Matching a set shear modulus among crystals that contain oxygen

Among 15 crystals that contain oxygen, the search looks for a shear modulus of 11.96 GPa, within 2.00 GPa. Each candidate is calculated in turn with PBEsol in the unnamed code. For each candidate, the formation energy from earlier calculations is as follows.

| candidate | formation energy (eV/atom) |
|---|---|
| SnSiO4 (F-43m) | -2.0081 |
| InPO4 (I4_1/amd) | -2.0414 |
| Ba3InO (Pm-3m) | -1.2816 |
| Y2CuO4 (I4/mmm) | -2.7655 |
| CdBiO3 (R3) | -1.0619 |
| In2Ag2S3O (Pm) | -0.5341 |
| AmRbO2F2 (R-3m) | -2.7684 |
| SnO2 (fluorite) | -1.5138 |
| Mg2ZnCdO4 (P3m1) | -1.9214 |
| ZnCd5O6 (P31m) | -1.0851 |
| Pb2TeO5 (C2/m) | -1.0335 |
| MgCdO2 (P4/nmm) | -1.8363 |
| Ba2CeRuO6 (Fm-3m) | -2.5699 |
| Sc3O (P6_322) | -1.5202 |
| Li3AlGa2O6 (Cm) | -2.0874 |

The choice is guided by earlier results for crystals that contain oxygen: where the formation energy is higher, the shear modulus is mostly lower.

The first candidate is ZnCd5O6. Its shear modulus comes out at 19.06 GPa. Too high. Next comes Pb2TeO5, with a higher formation energy of -1.0335 eV/atom, giving 13.35 GPa. That matches the target of 11.96 GPa, so this is the crystal sought. The search ends after two runs.